Selecting crystals with the rock-salt structure by elastic constant C44

The search looks among 11 crystals with the rock-salt structure for one with an elastic constant C44 of 49 GPa ± 5 GPa. Candidates are calculated one by one with LDA in CP2K 2026.2.

For each candidate, the volume per atom is known from earlier calculations:

```json
[
  {"candidate": "YTe", "volume per atom (Å³)": 27.384},
  {"candidate": "CuO", "volume per atom (Å³)": 8.925},
  {"candidate": "VN", "volume per atom (Å³)": 8.273},
  {"candidate": "NiSe", "volume per atom (Å³)": 14.304},
  {"candidate": "YSb", "volume per atom (Å³)": 27.759},
  {"candidate": "CaTe", "volume per atom (Å³)": 30.222},
  {"candidate": "TiAs", "volume per atom (Å³)": 16.378},
  {"candidate": "MgS", "volume per atom (Å³)": 17.255},
  {"candidate": "YS", "volume per atom (Å³)": 19.698},
  {"candidate": "YSe", "volume per atom (Å³)": 22.352},
  {"candidate": "GeC", "volume per atom (Å³)": 9.859}
]
```

Earlier results for crystals with the rock-salt structure show that those with a larger volume per atom mostly have a lower elastic constant C44. This guides the choice of candidates.

For CaTe, the first candidate, the elastic constant C44 comes out at 22 GPa. Below target, so the search moves to YTe, with a smaller volume per atom (27.384 Å³), and obtains 10 GPa. Contrary to the rule of thumb, YTe lies further from the target than the previous candidate. The volume per atom evidently does not decide the outcome alone, and the search goes on. To bring the value up, YS is chosen for its smaller volume per atom of 19.698 Å³. It yields 25 GPa. Since the value is below the target, the next candidate has a smaller volume per atom: TiAs at 16.378 Å³, giving 45 GPa. The search therefore ends: this is the crystal sought.